We searched 8 crystals of the CdI2 type that contain sulfur for a band gap of 1.05 eV within 0.04 eV, calculating one candidate at a time with LDA in GPAW. Below are the volumes per atom of the candidates, as found in earlier calculations.

\begin{tabular}{lr}
\hline
candidate & volume per atom (Å³) \\
\hline
ZrS2 & 20.9 \\
TaS2 & 17.9 \\
PtS2 & 16.5 \\
TiS2 & 17.2 \\
HfS2 & 20.7 \\
SnS2 & 21.6 \\
RuS2 & 15.6 \\
SiS2 & 17.4 \\
\hline
\end{tabular}

For crystals of the CdI2 type that contain sulfur, earlier results mostly pair a larger volume per atom with a larger band gap, and this guides the search. For TaS2, the first candidate, the result is 0.00 eV. Below the target, hence ZrS2 next, whose volume per atom of 20.9 Å³ is larger. Result: 0.44 eV. Since the value is too low, we pick SnS2 with its larger volume per atom (21.6 Å³) and obtain 1.03 eV. SnS2 reaches 1.03 eV, which meets the target.